Which biaxial strain in the (0001) plane brings Al2SeS (P-6m2) to the wanted density?

This report tracks a search: we vary the biaxial strain in the (0001) plane for Al2SeS (P-6m2) until its density reaches 3.19 g/cm³ within 0.01 g/cm³, calculating with PET-OMAD-S+D3(BJ) in UPET. At present the workflow accepts just the settings -2.25, -1.5, -0.75 and 0 %.

We start at 0 % and get 3.12 g/cm³.
The current value is too low, and stretching a crystal usually lowers its density. The next run therefore uses -0.75 % and returns 3.16 g/cm³.
Drawing a straight line through the last two results, we expect the target at about -1.31 %. The closest setting we can use is -1.5 %, which gives 3.19 g/cm³.
The value is close enough to 3.19 g/cm³, so no further runs follow.